# Dependence of the mean nearest-neighbour distance of Ba2BiSbO6 (P4/mmm) on the shear strain between [001] and [110]

This section determines the shear strain between [001] and [110] that brings the mean nearest-neighbour distance of Ba2BiSbO6 (P4/mmm) to 2.273 Å, to within 0.001 Å, using PBEsol as implemented in VASP 6.6.1. Calculations are available only at the settings 0, +1.2, +2.4 and +3.6 %.

Starting at 0 %, the calculation produces 2.282 Å.

First run: extreme setting, value too high. Only the settings on one side remain, so +1.2 % comes next. Result: 2.279 Å.

A straight line through the last two runs reaches the target at about +3.6 %. The nearest available setting is +3.6 %, which gives 2.272 Å.

That result is within the tolerance, and the search is complete after three runs.